# Screening crystals that contain bismuth for a specified maximum zone-centre phonon frequency without LO shift

Aim: to find which of 11 crystals that contain bismuth has a maximum zone-centre phonon frequency without LO shift of 172 cm⁻¹, within 20 cm⁻¹. The maximum zone-centre phonon frequency without LO shift is calculated with MACE-MPA-0 in MACE, one candidate at a time. For each candidate, the volume per atom is already available from previous calculations, as follows.

```
candidate   structure  volume per atom (Å³)
LuBiO3         I4/mcm                15.667
RbRu2BiO6      P4/mmm                12.790
ZnGeBi2O6          R3                12.838
Ba3Ca2Bi3       P-4m2                41.847
ScPb2BiO6        Amm2                15.365
In2CuBiSe2      I-4m2                29.671
LaBiO4           C2/c                15.259
Ca2NbBiO6        I4/m                14.644
Ba2TaBiS6       Fm-3m                27.571
GaAg2BiS4       I-42m                25.192
LiPd4Bi2P      P4/mmm                24.602
```

Among crystals that contain bismuth, earlier calculations indicate that a larger volume per atom usually goes with a lower maximum zone-centre phonon frequency without LO shift, and the search is guided accordingly.

Candidate 1: Ba2TaBiS6. Result: 399 cm⁻¹. Above target. Next: Ba3Ca2Bi3, larger volume per atom (41.847 Å³). Result: 142 cm⁻¹. Since the value lies below the target, In2CuBiSe2 is chosen for its smaller volume per atom of 29.671 Å³. Its result is 181 cm⁻¹. This crystal meets the target of 172 cm⁻¹, which concludes the search after three runs.